# Selection of a crystal by surface energy from films with (0001) faces

The target was a surface energy of 2.412 J/m², within 0.100 J/m², among 13 films with (0001) faces. Each candidate was calculated separately with LDA in CP2K. The following table gives the mean nearest-neighbour distance of the candidates, as found in earlier calculations.

```
candidate     crystal structure    film  mean nearest-neighbour distance (Å)
B6P(0001)                  R-3m   7.9 Å                                1.712
Al2S3(0001)                R-3c   8.2 Å                                2.343
Y(0001)                     hcp   8.4 Å                                3.387
VSi2(0001)               P6_222   4.2 Å                                2.414
Zr(0001)                    hcp  10.2 Å                                3.009
Al(0001)               P6_3/mmc  11.8 Å                                2.790
Ga2O3(0001)                R-3c   4.5 Å                                1.820
Ge3N4(0001)              P6_3/m   6.2 Å                                1.751
La2O3(0001)               P-3m1  18.1 Å                                2.407
Sb(0001)                   R-3m  14.7 Å                                2.901
Ni3Sn(0001)            P6_3/mmc   8.4 Å                                2.474
Si3N4(0001)              P6_3/m   5.8 Å                                1.648
AlCoO3(0001)                R-3   8.6 Å                                1.797
```

In earlier results for films with (0001) faces, those with a larger mean nearest-neighbour distance had mostly shown a lower surface energy. The candidates were selected on this basis. First, Al2S3(0001) was calculated, giving 0.253 J/m². This was too low, so a crystal with a smaller mean nearest-neighbour distance came next: Si3N4(0001), with 1.648 Å. It gave 3.027 J/m². Following a straight line through the two latest results, the target lay at a mean nearest-neighbour distance of about 1.802 Å. AlCoO3(0001), at 1.797 Å, was the nearest of those left and gave 1.854 J/m². From the last two results, a straight line gave a mean nearest-neighbour distance of roughly 1.726 Å for the target. B6P(0001), with 1.712 Å, was nearest among those left and gave 3.184 J/m². The result exceeded the target, and Ge3N4(0001), whose mean nearest-neighbour distance was 1.751 Å, was chosen for its larger mean nearest-neighbour distance. It gave 2.349 J/m². With this result, the crystal that had been sought was found after five runs.